Here we want to know what biaxial strain in the (0001) plane brings the volume per atom of Ga2SbP (P3m1) to 25.6 Å³, within a tolerance of 0.1 Å³. Each step is a calculation with SevenNet-0 using SevenNet 0.13.0. You cannot pick any value you like here. Runs are possible at -2, -1, 0, +1 and +2 %, and at no other settings.

To begin, a run at 0 % yields 24.9 Å³. So far the value is too low. Since stretching a crystal usually gives it more volume, the next setting should lie on the side this points to, so we try +2 %. It gives 25.6 Å³. At +2 % the result of 25.6 Å³ meets the target, and the search ends after two runs.